## Search among films that contain cadmium for a target band gap

Of 10 films that contain cadmium, one was sought with a band gap of 1.74 eV, within 0.07 eV. The band gap was calculated candidate by candidate, using PBE in VASP 6.6.1. For each candidate the mean nearest-neighbour distance had been calculated before. The table gives these values.

```
candidate,crystal structure,film,mean nearest-neighbour distance (Å)
CdS(11-20),wurtzite,8.4 Å,2.5054
CdSe(10-10),wurtzite,7.6 Å,2.6114
Zn2CdSe3(010),Imm2,6.2 Å,2.4752
HgCdSe2(11-20),P3m1,4.4 Å,2.6000
Mg3Zn5Cd2(100),–,"8 Å, Cd at the surface",2.7653
ZnCd3HgTe5(11-20),R3m,9.2 Å,2.7650
Zn4CdTeS4(11-20),R3m,4.0 Å,2.3240
La2CdSi(010),Amm2,4.5 Å,2.8755
CdHgTeSe(11-20),R3m,9.1 Å,2.6990
CdO(001),rock salt,7.2 Å,2.3832
```

For films that contain cadmium, earlier results showed mean nearest-neighbour distance and band gap moving in opposite directions: where the mean nearest-neighbour distance was larger, the band gap was mostly smaller. The candidates were chosen accordingly. First candidate: ZnCd3HgTe5(11-20). Its band gap came out as 1.20 eV. Below target, so the search went to CdHgTeSe(11-20), whose mean nearest-neighbour distance of 2.6990 Å is smaller. Result: 0.95 eV. The run on CdHgTeSe(11-20) did not follow the rule of thumb and took the result away from the target. Other factors besides the mean nearest-neighbour distance were at work. The search went on. To bring the value up toward the target, a smaller mean nearest-neighbour distance was tried: CdS(11-20), at 2.5054 Å, which gave 1.85 eV. The last result was above the target. Next was HgCdSe2(11-20), chosen for its larger mean nearest-neighbour distance of 2.6000 Å, and it gave 1.71 eV. The value fell within the tolerance, so the search ended with this crystal.